Among 10 films that contain oxygen, one with an electron affinity of 1.6 eV within 0.1 eV is sought. optB88-vdW calculations in SIESTA, one candidate at a time. The structures used had been relaxed with r2SCAN.

From previous calculations, the candidates have the following band gaps:

```
candidate      crystal structure    film  band gap (eV)
TaInO4(001)                 P2/c   7.8 Å          2.550
Ba2MgSO6(110)              Fm-3m   8.2 Å          1.136
TaNO(001)                   C2/m   6.4 Å          1.907
Y2O3(0001)                 P-3m1   5.8 Å          3.957
MgZnO2(010)               Pmc2_1  11.2 Å          1.892
LaZnSbO(100)              P4/nmm   6.3 Å          0.283
Al4CO4(010)               Cmc2_1   8.6 Å          0.478
YClO(100)                 P4/nmm   9.7 Å          4.428
NbNiO4(001)                 P2/c   5.0 Å          0.258
MgHf2O5(001)                Cmcm  10.4 Å          3.810
```

Earlier results for films that contain oxygen show that a larger band gap mostly goes with a smaller electron affinity. This guides the choice of candidates.

1. For LaZnSbO(100), the first candidate, electron affinity is 2.5 eV.
2. Above the target, so a larger band gap is tried next. MgZnO2(010), at 1.892 eV, gives 3.2 eV.
3. For MgZnO2(010) the value went the wrong way, so band gap is not the only factor. Continuing. To lower the result, a candidate with a larger band gap was selected: Y2O3(0001), with 3.957 eV. It gives 2.5 eV.
4. The result is too high, which points to a larger band gap. The next candidate is therefore YClO(100), with a band gap of 4.428 eV, and it gives 1.6 eV.

This crystal is the one looked for, and the search ends here.